The aim was to find the biaxial strain in the (001) plane at which La2Co3 (Cmce) attained a density of 7.80 g/cm³ within 0.01 g/cm³. Calculations were performed with MACE-MPA-0 in MACE. Only the settings -1, 0, +1 and +2 % were available for the calculations.

The first run, at 0 %, gave 7.85 g/cm³. The next step followed from the fact that stretching a crystal usually lowers its density. Given that the value so far was too high, +2 % was evaluated and produced 7.75 g/cm³. A linear estimate based on the last two runs gave about +1.0 %, and the next calculation was made at the nearest setting, +1 %. It gave 7.80 g/cm³. This met the target of 7.80 g/cm³ within the tolerance, completing the search after three runs.